Calculations with r2SCAN in VASP are used to find out at which biaxial strain in the (100) plane the mean nearest-neighbour distance of Ti3O5 (C2/m) equals 1.9306 Å, to within 0.0010 Å. No run can be made at settings other than -1, -0.5, 0, +0.5 and +1 %.

The starting point is -0.5 %, and the result there is 1.9354 Å.

The next setting follows from the fact that stretching a crystal usually moves its atoms apart. Since the value so far is too high, the run is made at -1 %, and the result is 1.9301 Å.

The search is complete after two runs, because this value is within the tolerance.